The study searches 10 crystals that contain arsenic for one with a band gap of 3.843 eV, within 0.050 eV. We compute the band gap for one candidate after another, using PBE in FLEUR. We take the crystal structures as relaxed with LDA and do not relax them again. The following table lists the mean atomic mass, known beforehand for every candidate.

| candidate | structure | mean atomic mass (u) |
|---|---|---|
| Ga4AsP3 | Amm2 | 56 |
| Al2BiAs | P3m1 | 84 |
| WAs | I4_1md | 129 |
| Al2InAs3 | P3m1 | 66 |
| AlGa2As3 | P3m1 | 65 |
| BaCdAsF | P4/nmm | 86 |
| SrAs2O6 | P-31m | 37 |
| GaInAsN | P3m1 | 68 |
| Mg2PbAsBr3 | P4/mmm | 81 |
| GaNiAs | half-Heusler | 68 |

Among crystals that contain arsenic, a higher mean atomic mass mostly goes with a smaller band gap, according to earlier results. The search uses this to pick the next candidate.

We begin with Ga4AsP3, which gives 1.337 eV. The value falls short, so we move to SrAs2O6, with a lower mean atomic mass of 37 u. It returns 3.828 eV. That matches the target of 3.843 eV, and the search stops after two runs.